## Biaxial strain in its plane needed for the target band gap of ZrPbBr6 (single layer)

The task is to find the biaxial strain in its plane giving ZrPbBr6 (single layer) a band gap of 2.959 eV, to within 0.009 eV. Runs are done with r2SCAN in GPAW 26.7.0. At present, runs can be done only at -3, -1.5, 0, +1.5 and +3 %.

Run 1 at 0 % gives 3.072 eV. The value is too high. With one run the direction is unknown, so we try +1.5 %, which gives 3.115 eV. A straight line through the last two runs reaches the target at about -3.9 %. The nearest available setting, -3 %, gives 2.965 eV. This meets the target: -3 %, with 2.965 eV, after three runs.